# Controlling the mean nearest-neighbour distance of GaAs (zinc blende) by thickness of a film with (110) faces

At what thickness of a film with (110) faces does the mean nearest-neighbour distance of GaAs (zinc blende) reach 2.446 Å within 0.001 Å? Runs with r2SCAN in GPAW settle this. Calculations are available only at 4, 10, 16 and 22 Å, so the answer must be chosen from these settings.

A first calculation at 10 Å yields 2.443 Å. This is too low, and one run does not show which way to go, so a second run follows at 22 Å. It gives 2.449 Å. Since the runs at 10 Å and 22 Å bracket the target, 16 Å is tried next and gives 2.446 Å. The target of 2.446 Å is thereby reached within the tolerance, after three runs in total.